Using PBEsol in Quantum ESPRESSO, we go through 15 lithium vacancies one at a time, looking for a defect formation energy of 4.91 eV within 0.20 eV.

Here is the outward shift of the neighbours for each candidate, taken from earlier calculations.

\begin{tabular}{lrrr}
\hline
candidate & crystal structure & defect & mean outward shift of neighbours (Å) \\
\hline
LiMgSb & half-Heusler & Li vacancy, cell of 23 atoms & -0.2 \\
Li4AgF5 & C2/m & Li vacancy (6-fold site), cell of 29 atoms & 0.2 \\
CaLi4MgSi2 & R3m & Li vacancy (next to 4 Li, 3 Mg and 3 Si), cell of 31 atoms & -0.3 \\
Li3N & P6/mmm & Li vacancy (2-fold site), cell of 31 atoms & 0.1 \\
LiAl & R-3m & Li vacancy, +2\% biaxial strain in the (111) plane, cell of 31 atoms & -0.1 \\
LiAlO2 & R-3m & Li vacancy, cell of 27 atoms & 0.1 \\
Li2CdPd & Heusler & Li vacancy, cell of 31 atoms & -0.2 \\
LiNbO3 & R-3 & Li vacancy, cell of 39 atoms & 0.1 \\
Li4ZnRh2Pb & R3m & Li vacancy (site 4 of 4), cell of 31 atoms & -0.1 \\
Li2O & antifluorite & Li vacancy, cell of 47 atoms & 0.1 \\
Li7NbO6 & R3 & Li vacancy (site 2 of 3), cell of 27 atoms & 0.2 \\
LiO & P6\_3/mmc & Li vacancy (site 2 of 2), cell of 31 atoms & 0.0 \\
LiTi2O4 & spinel & Li vacancy, cell of 27 atoms & 0.0 \\
Li2NbSbO6 & R-3 & Li vacancy, cell of 39 atoms & 0.1 \\
LiPd7 & Fm-3m & Li vacancy, cell of 31 atoms & 0.0 \\
\hline
\end{tabular}

The choice is guided by earlier results for lithium vacancies, in which those with a larger outward shift of the neighbours mostly have a higher defect formation energy.

We begin with the Li vacancy in LiTi2O4, which gives 2.35 eV. The value is too low. Going to a larger outward shift of the neighbours, the next candidate is the Li vacancy in Li4AgF5 at 0.2 Å, giving 4.87 eV. That is within the tolerance, so the search is over.